**Searching crystals of space group I-4m2 for a given elastic constant C11**

The question is which of 12 crystals of space group I-4m2 has an elastic constant C11 of 368.2 GPa, within 10.0 GPa. The elastic constant C11 is calculated with PBE in VASP, for one candidate at a time. Below, the mean nearest-neighbour distance of each candidate is given. All values stem from earlier calculations.

| candidate | mean nearest-neighbour distance (Å) |
|---|---|
| ScTaO4 | 2.0063 |
| AlGa2N3 | 1.9375 |
| AlB2N3 | 1.6545 |
| AlGa2Sb3 | 2.6935 |
| Zn5TeS4 | 2.4027 |
| Ga3As2P | 2.4432 |
| AlGa2P3 | 2.3824 |
| ZrHfTiSiO8 | 1.7941 |
| AlGa2As3 | 2.4845 |
| YSc2InN4 | 2.2637 |
| Be2HgTe2Se | 2.4670 |
| Zn5Te3Se2 | 2.5781 |

Among crystals of space group I-4m2, the mean nearest-neighbour distance and the elastic constant C11 mostly move in opposite directions. So a larger mean nearest-neighbour distance points to a lower elastic constant C11. This guides the next choice.

The search starts with Ga3As2P. It gives 131.7 GPa. This lies below the target. A crystal with a smaller mean nearest-neighbour distance is tried next: ScTaO4, at 2.0063 Å. The result is 369.1 GPa. This crystal is the one sought. The search took two runs.